**Searching sheets that contain nickel for a target electron affinity**

The question here is which of 12 sheets that contain nickel has an electron affinity of 4.92 eV, within 0.05 eV. We calculate the electron affinity one candidate at a time, with PBEsol in VASP.

Earlier calculations give the mean nearest-neighbour distance of all candidates, collected in the following table.

```
candidate  mean nearest-neighbour distance (Å)
NiSnBr4                                  2.608
MnNiCl4                                  2.397
NiCl2O8                                  1.504
NiHgCl4                                  2.420
Zn3NiBr8                                 2.551
NiBr2                                    2.498
MgNiCl4                                  2.395
NiRuCl6                                  2.276
NiI2O8                                   1.818
NiCl2                                    2.355
NiI2                                     2.681
CdNi2Br6                                 2.532
```

In earlier results for sheets that contain nickel, the electron affinity was mostly smaller where the mean nearest-neighbour distance was larger. We use that to pick the next candidate.

1. First up is NiSnBr4. The calculation gives an electron affinity of 5.36 eV.
2. The result is above the target. Next is NiI2, whose mean nearest-neighbour distance is larger at 2.681 Å, and it comes out at 4.90 eV.

This crystal meets the target within the tolerance. The search took two runs in total.